The biaxial strain in the (11-20) plane at which the band gap of GaInO3 (R32) reaches 1.448 eV within 0.004 eV is sought. It is determined by PBE calculations with VASP. Calculations can be carried out only at -1.5, -1, -0.5 and 0 %.

At 0 %, a value of 1.384 eV is obtained. The opening run at the outermost setting gave too low a value. The search was accordingly continued on the only side left, with -0.5 %, for which 1.418 eV was obtained.

A linear estimate from the last two runs puts the target near -0.94 %. At -1 %, the closest setting available, 1.446 eV is obtained. This result lies within the tolerance of the target value, so no further runs were made.